### Which biaxial strain in the (001) plane gives Co3PtSi3Ge (Pm) the wanted mean nearest-neighbour distance

I looked for the biaxial strain in the (001) plane that brings the mean nearest-neighbour distance of Co3PtSi3Ge (Pm) to 2.3153 Å, within 0.0009 Å, using PBE in VASP 6.6.1 and trying one setting after another. I should add that I can only run the calculations at -1.2, 0, +1.2 and +2.4 % and at nothing in between.

I started at -1.2 % and got 2.3086 Å. Since the value was too low and stretching a crystal usually moves its atoms apart, the sensible next step was +1.2 %. It gave 2.3213 Å. A straight line through the last two runs reaches the target at about +0.1 %, and the nearest setting available is 0 %, which gave 2.3150 Å. Since this lies within the tolerance, the search was complete after three runs.